The question is at which strain along [001] under uniaxial stress the density of HfSeS (P2_1/m) reaches 6.99 g/cm³, within 0.01 g/cm³. I answered it with PBE+D3(BJ) calculations in GPAW. You can't pick an arbitrary value here. Runs are possible only at -1.6, -0.8, 0, +0.8 and +1.6 %.

I started at +0.8 %, which gives 6.92 g/cm³. The value so far is too low. Since stretching a crystal usually lowers its density, the next setting to try is 0 %, and that gives 6.96 g/cm³.

From the last two results, a straight line hits the target at roughly −0.60 %. The nearest setting, −0.8 %, gives 6.99 g/cm³. The result is within the tolerance around the target, which ends the search after three runs.

All of the runs discussed so far, in the sequence they were performed:

```
strain (%)  density (g/cm³)
0.8                    6.92
0                      6.96
−0.8                   6.99
```